The aim is to find, among 12 crystals that contain titanium, one with a mean nearest-neighbour distance of 2.10 Å, within 0.02 Å. Candidates are calculated one by one with PBEsol in VASP 6.6.1.

Each candidate's mean atomic mass, known beforehand, is given below.

| candidate | structure | mean atomic mass (u) |
|---|---|---|
| LaTi2RuO6 | Cm | 43.17 |
| TiBN2Cl | I-4m2 | 24.43 |
| Ti4Ni4Si3Ge | P-43m | 48.59 |
| Hf2Ti6CN3 | C2/m | 58.18 |
| ZrHfTiSiO8 | I-4 | 39.47 |
| Hf2TiNb2C5 | I4mm | 65.07 |
| HfTiNbVO8 | Cm | 41.52 |
| Ti2NiW | P4/mmm | 84.57 |
| EuTiO3 | I4/mcm | 49.56 |
| ZrHfTiSnO8 | C222 | 47.02 |
| Ti2TaSi3C6 | P3m1 | 36.08 |
| TiNbO4 | Pmn2_1 | 34.13 |

Among crystals that contain titanium, a higher mean atomic mass has mostly gone with a larger mean nearest-neighbour distance in earlier results. The choice follows this trend.

For ZrHfTiSnO8, the first candidate, the mean nearest-neighbour distance comes out as 2.01 Å. The result falls short of the target, so a crystal with a higher mean atomic mass follows. EuTiO3, with 49.56 u, gives 2.07 Å. Too low. Next comes Hf2Ti6CN3, with a higher mean atomic mass of 58.18 u. Result: 2.10 Å. The result lies within the tolerance, so this is the crystal being sought.